The question is at which pressure the lattice parameter c of CuPt (P4/mmm) comes to 3.55 Å, within 0.01 Å. It is settled by PBEsol calculations run in VASP. The settings open to us are limited to 0, 3, 6, 9 and 12 GPa.

First run at 9 GPa gives 3.50 Å. Pressure usually shortens the lattice parameters. With the current value too low, that points to 6 GPa, which gives 3.52 Å. Not far enough yet. The next run, further along at 3 GPa, gives 3.54 Å. This is within the tolerance, so the search ends.